This page records a search for the biaxial strain in the (10-10) plane that gives InP (wurtzite) a minimum direct gap of 1.502 eV, within 0.009 eV. All runs were made with HSE06 in VASP. No settings other than -2.4, -1.6, -0.8 and 0 % are accessible for the runs.

At 0 %, a value of 1.474 eV is found in the first run.

Too low a value was returned by the first run, made at an extreme setting. This left settings on a single side, of which -0.8 % was taken next. It gave 1.519 eV.

The search ends without a setting inside the tolerance. Of the two neighbouring settings -0.8 % and 0 %, whose results enclose the target of 1.502 eV, the closer one is -0.8 %, at 1.519 eV. Linear interpolation between them places 1.502 eV at about -0.50 %.